**Search among crystals that contain silicon for a given band gap**

Among 9 crystals that contain silicon, a crystal with a band gap of 3.537 eV ± 0.200 eV is sought. Candidates are calculated one by one with HSEsol in VASP 6.6.1. Structures: relaxed with PBE prior to the calculations reported here. Each candidate is listed with its mean atomic mass, which is already known.

| candidate | structure | mean atomic mass (u) |
|---|---|---|
| Si2GeSnO8 | Cmm2 | 31.29 |
| TiPtSi | half-Heusler | 90.34 |
| Ti5SiN8 | I-4 | 27.11 |
| BaSi3GeO9 | P-6c2 | 31.30 |
| CaNiSi2O6 | C2/c | 25.09 |
| SiGeSn2O8 | Immm | 38.84 |
| Si5Ge3 | Pm | 44.79 |
| SnSiO4 | Cmmm | 35.13 |
| Si5Ge | Pmma | 35.51 |

The selection uses a trend seen in earlier results for crystals that contain silicon: a higher mean atomic mass mostly comes with a smaller band gap.

The search begins with BaSi3GeO9, for which the calculated band gap is 5.655 eV. Too high. Moving to a higher mean atomic mass, Si5Ge3 (44.79 u) is calculated next and gives 0.751 eV. By a linear estimate, the target corresponds to a mean atomic mass of roughly 37.13 u. Of those left, Si5Ge, at 35.51 u, is the closest and yields 1.134 eV. The result is too low. SnSiO4, with a lower mean atomic mass of 35.13 u, follows and gives 3.535 eV. This crystal satisfies the tolerance for the target value 3.537 eV, which ends the search after four runs.